This search looks for the biaxial strain in the (100) plane that brings the in-plane stress of AlGaIn2As4 (Pm) to -4.00 GPa, within 0.40 GPa, using PBE in VASP. The settings open to us are limited to -3, -1.5, +1.5 and +3 %.

At +1.5 % the result is 1.72 GPa.
Next run: -3 %, chosen because the value is too high and more stretching needs more tensile stress. It gives -4.04 GPa.
Close enough to -4.00 GPa, and the search stops here.
Between the runs, exactly -4.00 GPa corresponds to about -2.97 %.